We look for the pressure at which Sn3Te2Se (I4/mmm) has a lattice parameter a of 4.344 Å, within 0.005 Å, and run r2SCAN calculations in VASP to find it. We can run the calculations only at 0, 1, 2, 3 and 4 GPa.

Starting at 4 GPa, we obtain 4.324 Å. With the value too low, we turn to 3 GPa, because pressure usually shortens the lattice parameters. This run gives 4.347 Å.

This meets the target of 4.344 Å within the tolerance, which ends the search after two runs. To hit 4.344 Å exactly, interpolation between the runs points to about 3.13 GPa.